# Finding a target density within crystals of space group Cmm2

The question is which of 11 crystals of space group Cmm2 reaches a density of 5.30 g/cm³, within 0.07 g/cm³. I compute the candidates one by one with Stillinger-Weber in LAMMPS 22 Jul 2025.

The table gives the known mean atomic mass of each candidate.

<table>
<tr><th>candidate</th><th>mean atomic mass (u)</th></tr>
<tr><td>ZnCd3Se2S2</td><td>78.08</td></tr>
<tr><td>CdHg3Te2S2</td><td>129.19</td></tr>
<tr><td>Zn6Cd2Te2SeS5</td><td>69.47</td></tr>
<tr><td>Zn3CdTe2Se2</td><td>90.21</td></tr>
<tr><td>Zn2CdHgTe2Se2</td><td>107.11</td></tr>
<tr><td>Zn3CdTe2S2</td><td>78.48</td></tr>
<tr><td>Zn2Cd3Hg3Se8</td><td>106.35</td></tr>
<tr><td>Zn3CdTeSe2S</td><td>78.27</td></tr>
<tr><td>ZnCd3Te2S2</td><td>90.24</td></tr>
<tr><td>Zn3CdSe2S2</td><td>66.33</td></tr>
<tr><td>ZnCd3Te2Se2</td><td>101.97</td></tr>
</table>

Among crystals of space group Cmm2, those with a higher mean atomic mass have mostly shown a higher density in earlier results. I relied on this when selecting candidates.

Starting with Zn6Cd2Te2SeS5, I obtain a density of 4.88 g/cm³.

The last result falls short, so I turn to Zn3CdTeSe2S, whose mean atomic mass of 78.27 u is higher. This gives 5.27 g/cm³.

This crystal meets the target of 5.30 g/cm³, which ends the search.